## Search over pressure for a target lattice parameter c in Al4In2Sb3N3 (P3m1)

Below, the pressure is varied for Al4In2Sb3N3 (P3m1) until its lattice parameter c lies within 0.060 Å of 24.785 Å. The calculations were done in VASP with r2SCAN+rVV10. Results can be looked up for the settings 0, 2, 4 and 6 GPa, but not for any intermediate setting.

Starting at 6 GPa, we obtain 24.235 Å. We know that pressure usually shortens the lattice parameters. With the value too low, the next run uses 2 GPa and gives 24.658 Å.

The last two runs, joined by a straight line, point to about 0.8 GPa. The nearest available setting is 0 GPa. It gives 24.947 Å. The search ends without a match. Between 0 GPa and 2 GPa the result crosses 24.785 Å, yet both miss the tolerance. 2 GPa comes closest, giving 24.658 Å. By linear interpolation, the target would be reached near 1.1 GPa.